A target maximum zone-centre phonon frequency without LO shift among crystals of space group P6/mmm

There are 9 crystals of space group P6/mmm to choose from. We look for one with a maximum zone-centre phonon frequency without LO shift of 818 cm⁻¹, within 30 cm⁻¹, calculating one candidate at a time with LDA in SIESTA.

For each candidate, the mean nearest-neighbour distance is already known from previous calculations. The table below shows these values.

| candidate | mean nearest-neighbour distance (Å) |
|---|---|
| ScRe6Ge6 | 2.615 |
| AlB2 | 1.940 |
| NbGa2 | 2.611 |
| TaB2 | 1.983 |
| SrAu5 | 2.857 |
| NbB2 | 1.993 |
| BaAu5 | 2.883 |
| KAu5 | 2.853 |
| MnB2 | 1.881 |

Among crystals of space group P6/mmm, a larger mean nearest-neighbour distance has in earlier results mostly gone together with a lower maximum zone-centre phonon frequency without LO shift. The search draws on this tendency.

The first candidate is BaAu5. Its maximum zone-centre phonon frequency without LO shift comes out as 188 cm⁻¹. The result falls short of the target. We therefore turn to NbB2, whose mean nearest-neighbour distance of 1.993 Å is smaller. Its value is 828 cm⁻¹. This meets the target of 818 cm⁻¹ within the tolerance. The crystal sought has been found after two runs.